Calculations with r2SCAN+rVV10 in VASP were performed for one candidate at a time, in order to identify among 9 crystals of space group R3m one whose shear modulus is 32.4 GPa, within 1.0 GPa. Values of the mean nearest-neighbour distance, obtained in earlier calculations, are available for all candidates and are listed below.

```
candidate  mean nearest-neighbour distance (Å)
BN                                        1.44
ReSeS                                     2.43
HfSeS                                     2.60
InBSbP                                    2.19
MoTeS                                     2.52
BP                                        1.85
MoAsBr                                    2.57
MoTeSe                                    2.60
WS2                                       2.40
```

For crystals of space group R3m, earlier results indicate that the shear modulus is mostly lower where the mean nearest-neighbour distance is larger. This was taken into account when the candidates were chosen.

For InBSbP, the first candidate, the calculation gave 48.9 GPa. A crystal with a larger mean nearest-neighbour distance was needed after this high value, and WS2, at 2.40 Å, was calculated, giving 42.0 GPa. The target having been exceeded, MoAsBr was chosen for its larger mean nearest-neighbour distance of 2.57 Å. Its calculation gave 32.3 GPa. The result matches the target of 32.4 GPa, and the search among the crystals was ended.